Among 12 crystals that contain selenium, which one has a maximum zone-centre phonon frequency without LO shift of 231 cm⁻¹ (within 5 cm⁻¹)? We compute candidates singly with MACE-MPA-0+D3(BJ) in MACE. From earlier calculations we already know the mean nearest-neighbour distance of every candidate. The table collects these values.

| candidate | mean nearest-neighbour distance (Å) |
|---|---|
| Cd4HgSe5 (Cm) | 2.66 |
| Bi2Sb2Te5Se (R3m) | 3.04 |
| BiSbSe3 (R3m) | 2.86 |
| Hg2TeSe (P-4m2) | 2.74 |
| Zn4TeSe3 (Cm) | 2.47 |
| MgZn2CdSe4 (Pm) | 2.49 |
| Y2Bi2Te3Se3 (Cm) | 2.93 |
| GaIn7Te4Se4 (Pm) | 2.69 |
| BeCd3Se2S2 (Cmm2) | 2.32 |
| Ga2TeSe (P-3m1) | 2.50 |
| ZrHfSe2S2 (P-3m1) | 2.61 |
| Zn2TeSe (P-4m2) | 2.52 |

Earlier results on crystals that contain selenium guide the search. In that group, crystals whose mean nearest-neighbour distance is larger mostly have a lower maximum zone-centre phonon frequency without LO shift. The search begins with Hg2TeSe and obtains 139 cm⁻¹. That is too low, so we take a crystal with a smaller mean nearest-neighbour distance: Ga2TeSe, with 2.50 Å. It gives 272 cm⁻¹. A straight line through the last two results places the target at a mean nearest-neighbour distance of about 2.57 Å. Among the remaining candidates, ZrHfSe2S2 comes nearest, with 2.61 Å, and gives 314 cm⁻¹. ZrHfSe2S2 goes against the rule of thumb and moves away from the target. The mean nearest-neighbour distance alone does not decide, and we go on. Since the value is too high, we choose GaIn7Te4Se4, with a larger mean nearest-neighbour distance of 2.69 Å, and obtain 232 cm⁻¹. The result satisfies the target 231 cm⁻¹, so the search ends here. It takes four runs.